Calculations with SCAN in VASP 6.6.1 are used to search 15 crystals with the fluorite structure for one with a lattice parameter a of 4.3437 Å, within 0.0800 Å. Only one candidate is calculated at a time.

Values of mean atomic mass, already available for all candidates, are listed here.

| candidate | mean atomic mass (u) |
|---|---|
| NiSi2 | 38.3 |
| BiO2 | 80.3 |
| CdF2 | 50.1 |
| SiO2 | 20.0 |
| BaF2 | 58.4 |
| HfO2 | 70.2 |
| PbH2 | 69.7 |
| CdH2 | 38.1 |
| CaBr2 | 66.6 |
| CaF2 | 26.0 |
| CoGe2 | 68.1 |
| TiH2 | 16.6 |
| RuSi2 | 52.4 |
| HfSe2 | 112.1 |
| PtSn2 | 144.2 |

Among crystals with the fluorite structure, a higher mean atomic mass has mostly been found to go with a larger lattice parameter a. The choice of candidates is guided accordingly.

The search is begun with PbH2, for which 5.5841 Å is obtained. The value lies above the target. A candidate with a lower mean atomic mass is therefore needed, and TiH2, with 16.6 u, is calculated, giving 4.3872 Å. Since the target of 4.3437 Å is met within the tolerance, this crystal is taken as the answer.